### GaInO3 (P6_3/mmc): the pressure that gives a chosen minimum direct gap

For GaInO3 (P6_3/mmc), the pressure is sought at which the minimum direct gap equals 2.482 eV to within 0.010 eV. The runs use r2SCAN in VASP. The geometries come from an earlier relaxation with PBEsol. Calculations can be done at 0, 1.5, 3 and 6 GPa and at no other setting.

Starting at 6 GPa, the result is 2.673 eV. A value that is too high at the outermost setting leaves a single direction open. The search therefore continues with 3 GPa and obtains 2.544 eV. By a linear estimate from the last two runs, the target lies at about 1.6 GPa. The next run is at 1.5 GPa, the nearest available setting, and gives 2.478 eV. The result lies close enough to 2.482 eV, so the search stops after three runs.